## Finding the biaxial strain in the (0001) plane that gives TaW2MoN4 (P-3m1) the wanted mean nearest-neighbour distance

This search concerns TaW2MoN4 (P-3m1). We want the biaxial strain in the (0001) plane at which its mean nearest-neighbour distance is 2.178 Å, within 0.001 Å. All runs use r2SCAN in VASP. Pick the setting from this list: -2.4, -1.6, -0.8 and 0 %. Other values cannot be run.

First we calculate at 0 %. This gives 2.187 Å. The value so far is too high. Since stretching a crystal usually moves its atoms apart, we move to −0.8 %. It gives 2.182 Å. A straight line through the last two points crosses the target near −1.44 %. The closest setting we can run is −1.6 %. It gives 2.178 Å. The run at −1.6 % gives 2.178 Å. This is within the tolerance, so the search ends after three runs.